Calculations with PBE in CP2K search 10 crystals of four elements for an effective electron mass of 0.66 mₑ, within 0.05 mₑ. One candidate is calculated at a time. Before the calculations, all structures were relaxed with PBEsol. The band gap of every candidate is known from earlier calculations. It is listed in the following table.

| candidate | structure | band gap (eV) |
|---|---|---|
| Zn6Cd2Se3S5 | P3m1 | 0.88 |
| SrSc2ZrO6 | P2_1/c | 3.06 |
| Ba2ZrHfO6 | Fm-3m | 3.34 |
| ScNbPb2O6 | Amm2 | 2.59 |
| Sc4ZnCdO8 | R3m | 3.34 |
| ZnCd6Te6S | Cm | 0.68 |
| La4Hf3TiO14 | R-3m | 3.35 |
| YSc2InN4 | I-4m2 | 0.74 |
| YSc3Al2N6 | Cm | 2.10 |
| Sr4ZrHf3O12 | P4/m | 4.04 |

Earlier results for crystals of four elements show that those with a larger band gap mostly have a larger effective electron mass. This trend guided the choice of candidates.

The search starts with ZnCd6Te6S. The result is 0.07 mₑ. This is too low. A crystal with a larger band gap is next. This is YSc3Al2N6, with a band gap of 2.10 eV. It gives 0.66 mₑ. This crystal is the one sought. The search needed two runs in total.